# Finding the biaxial strain in the (001) plane at which FeNiB2 (Amm2) attains a chosen volume per atom

This section concerns the biaxial strain in the (001) plane needed for the volume per atom of FeNiB2 (Amm2) to reach 7.86 Å³, within a tolerance of 0.01 Å³. I ran PBEsol calculations in VASP at successive settings. Calculations can be carried out only at the following settings: -0.5, 0, +0.5 and +1 %.

The initial calculation at −0.5 % resulted in 7.71 Å³. The value obtained so far was too low. Since stretching a crystal usually gives it more volume, I chose +0.5 % as the next setting, which gave 7.81 Å³.

The last two runs, joined by a straight line, point to about +1.00 %. At +1 %, the closest available setting, I obtained 7.86 Å³. With this value inside the tolerance, I stopped the search after three runs in total.

The table below lists all the runs described above in the order in which I carried them out.

```
strain (%)  volume per atom (Å³)
−0.5                        7.71
0.5                         7.81
1                           7.86
```